## Locating a target density of states near the Fermi level among films that contain strontium

Which of 14 films that contain strontium reaches a density of states near the Fermi level of 0.99 states/eV per atom, within 0.03 states/eV per atom? Each candidate is calculated in turn with PBE in GPAW. For each candidate the mean nearest-neighbour distance is known from earlier calculations and appears in the following table.

| candidate | crystal structure | film | mean nearest-neighbour distance (Å) |
|---|---|---|---|
| SrLaGe4(11-20) | – | 8 Å, La at the surface | 2.777 |
| BaSr2Si3(100) | – | 8 Å, Sr at the surface | 2.890 |
| SrFe2As2(100) | I4/mmm | 6.0 Å | 2.514 |
| SrCaMg2(11-20) | – | 7 Å, Sr at the surface | 3.328 |
| SrGa2In2(010) | Imm2 | 7.3 Å | 2.905 |
| SrAlGe(11-20) | P-6m2 | 4.3 Å | 2.755 |
| SrMgFeO4(001) | – | 12 Å, Mg at the surface | 2.022 |
| SrNi2Ge2(100) | I4/mmm | 6.3 Å | 2.498 |
| SrCo2As2(101) | I4/mmm | 7.5 Å | 2.458 |
| SrNi2As2(101) | I4/mmm | 11.6 Å | 2.492 |
| SrPd2As2(100) | P4/nmm | 9.0 Å | 2.655 |
| SrSi(001) | Cmcm | 6.1 Å | 2.820 |
| SrCoAgAs2(100) | P4/nmm | 4.4 Å | 2.551 |
| SrAl2Si2(11-20) | P-3m1 | 6.3 Å | 2.623 |

In films that contain strontium, as earlier results show, the density of states near the Fermi level mostly rises with the mean nearest-neighbour distance, being higher where the mean nearest-neighbour distance is larger, and the choice follows this.

Starting with SrCoAgAs2(100), the result is 0.72 states/eV per atom.

This result is too low, so a crystal with a larger mean nearest-neighbour distance is taken next: SrSi(001), with a mean nearest-neighbour distance of 2.820 Å. It gives 1.08 states/eV per atom.

A straight line through the two latest results suggests a mean nearest-neighbour distance near 2.753 Å. The remaining crystal closest to it is SrAlGe(11-20) (2.755 Å), with a result of 0.99 states/eV per atom.

With this value inside the tolerance, the search is complete after three runs.